### Strain along [0001] under uniaxial stress and the volume per atom of ScAlGa2O6 (R3)

Calculations with PBEsol in VASP show at which strain along [0001] under uniaxial stress the volume per atom of ScAlGa2O6 (R3) comes to 9.779 Å³, within 0.010 Å³. The available settings are -2.4, -1.2, 0, +1.2 and +2.4 %. No others can be used.

The first run, at -2.4 %, gives 9.710 Å³.

A value that is too low calls for a change of setting. Since stretching a crystal usually gives it more volume, the change went toward -1.2 %. This gave 9.776 Å³. The value falls within the tolerance. The search took two runs in all.